This search asks which biaxial strain in the (001) plane gives HgPt5P (P4/mmm) a volume per atom of 16.83 Å³, with a tolerance of 0.03 Å³. The answer comes from a series of calculations with PBE in VASP. Only 0, +1.2, +2.4 and +3.6 % are available as settings for the runs, and any answer must be chosen from among them.

We begin with a first run at +2.4 %, which gives 16.66 Å³. Because the current value is too low, we need to push it the other way. Here a basic physical fact helps: stretching a crystal usually gives it more volume. Following it, we choose +3.6 % and obtain 16.83 Å³. That result is close enough to the target, 16.83 Å³, and the search ends after two runs.